Which pressure gives HCl (I4mm) the wanted lattice parameter a

Question: at which pressure does the lattice parameter a of HCl (I4mm) reach 3.68 Å, within 0.02 Å? Answered by calculations with rev-vdW-DF2 in VASP. Settings that can be run are limited to 0, 1, 2, 3 and 4 GPa.

Starting at 0 GPa, the result is 3.84 Å. The value is too high. Pressure usually shortens the lattice parameters, so the search moves to 2 GPa, which gives 3.60 Å. A linear estimate gives about 1.3 GPa. Run at 1 GPa, nearest possible: 3.69 Å. The target was 3.68 Å, and this result is within tolerance. Done.